This example shows how to search 11 films with (10-10) faces for an ionisation energy of 4.43 eV, to within 0.10 eV, by calculating the ionisation energy of one candidate at a time with PBEsol in VASP. The crystal structures used here had already been relaxed with PBE, which is a different method.

Earlier calculations provide the following values of the band gap for the candidates.

| candidate | crystal structure | film | band gap (eV) |
|---|---|---|---|
| SiGe(10-10) | wurtzite | 10.3 Å, H-capped | 0.8 |
| SiC(10-10) | P6_3mc | 10.7 Å, H-capped | 2.4 |
| ZnO(10-10) | – | 11 Å, Zn at the surface | 0.9 |
| CdSe(10-10) | wurtzite | 15.2 Å | 0.9 |
| TiSiC2(10-10) | P6_3mc | 14.0 Å | 0.5 |
| ScAl2N3(10-10) | P-3m1 | 9.1 Å | 1.4 |
| LaCl3(10-10) | P6_3/m | 13.2 Å | 3.7 |
| MgZn3O4(10-10) | – | 11 Å, Mg at the surface | 1.2 |
| NaSrP(10-10) | P-62m | 6.7 Å | 0.4 |
| MgS(10-10) | P6_3mc | 7.0 Å | 2.7 |
| CuCl(10-10) | wurtzite | 10.0 Å | 1.2 |

Earlier results for films with (10-10) faces show that those with a larger band gap mostly have a higher ionisation energy. We use this to guide our choice.

The first candidate is ZnO(10-10). Its ionisation energy comes out as 5.89 eV.

Since the value is too high, we look for a smaller band gap. NaSrP(10-10) has 0.4 eV, and its result is 2.84 eV.

If we draw a straight line through the last two results, the target falls at a band gap of roughly 0.7 eV. The closest remaining candidate is SiGe(10-10) (0.8 eV), which gives 4.40 eV.

This is close enough, so this crystal is our answer after three runs.